Task: find the share of Ni replaced by Co at which the density of states near the Fermi level of Ni3PtGe4 (Pm) reaches 0.535 states/eV per atom, within 0.010 states/eV per atom. Calculations use r2SCAN in GPAW. No settings other than 0, 33.3, 66.7 and 100 % can be run.

The first run, at 33.3 %, gives 0.323 states/eV per atom. The value falls short of the target. To establish which way to go, a run at 100 % follows. It gives 0.538 states/eV per atom. The search ends here, since the result is close enough to the target. Total: two runs. Interpolation gives approximately 99.1 % for an exact value of 0.535 states/eV per atom.